## Search over the biaxial strain in the (010) plane for a specified minimum direct gap in FeSe2 (Pnnm)

For FeSe2 (Pnnm), we look for the biaxial strain in the (010) plane giving a minimum direct gap of 0.860 eV, accepting results within 0.007 eV. The calculations use G0W0@PBE in VASP 6.6.1. The crystal structures were relaxed beforehand with PBE. No intermediate settings are available, as runs are limited to -1, 0, +1 and +2 %.

We start at 0 %, which gives 0.828 eV. The value is below the target. With only one point, the direction is not yet known, so the next run is at -1 %, giving 0.864 eV. The result is close enough to 0.860 eV, and the search stops here after two runs. By interpolation, the setting giving exactly 0.860 eV is about -0.89 %.